Calculations with PBEsol in GPAW 26.7.0 are used to find the biaxial strain in the (0001) plane at which the density of GaInAs2 (R3m) comes to 5.560 g/cm³, to within 0.006 g/cm³. Calculations are available only at -1.5, -1, -0.5 and 0 %.

At 0 %, the starting point, the calculation gives 5.438 g/cm³. Because stretching a crystal usually lowers its density, a value that is too low points to -1 % as the next setting. This run gives 5.518 g/cm³.

A linear estimate from the last two runs places the target at about -1.52 %. The run is made at -1.5 %, the nearest available setting, and gives 5.558 g/cm³. The result meets the target of 5.560 g/cm³ within the tolerance, so the search stops after three runs.